Calculations with PBE+rVV10L in VASP are used to find which of 9 crystals of two elements has a bulk modulus of 132 GPa, within 4 GPa. They are made for one candidate at a time.

For each candidate, the volume per atom is already known from previous calculations, and the table below gathers them.

<table>
<tr><th>candidate</th><th>volume per atom (Å³)</th></tr>
<tr><td>SnAs (rock salt)</td><td>24.06</td></tr>
<tr><td>GaAs (zinc blende)</td><td>23.43</td></tr>
<tr><td>CdS (wurtzite)</td><td>25.65</td></tr>
<tr><td>SnC (wurtzite)</td><td>16.38</td></tr>
<tr><td>SnSb (rock salt)</td><td>29.13</td></tr>
<tr><td>SnC (rock salt)</td><td>13.66</td></tr>
<tr><td>InSb (zinc blende)</td><td>35.83</td></tr>
<tr><td>CdSe (wurtzite)</td><td>29.27</td></tr>
<tr><td>CdTe (wurtzite)</td><td>35.49</td></tr>
</table>

Among crystals of two elements, a larger volume per atom has mostly gone together with a lower bulk modulus in earlier results, and the search makes use of this. The search starts with SnC (rock salt). Its bulk modulus is 140 GPa. To bring the value down, we move to a larger volume per atom and take SnC (wurtzite), at 16.38 Å³. The calculation gives 130 GPa. The result meets the target of 132 GPa within the tolerance, and this crystal is the one sought.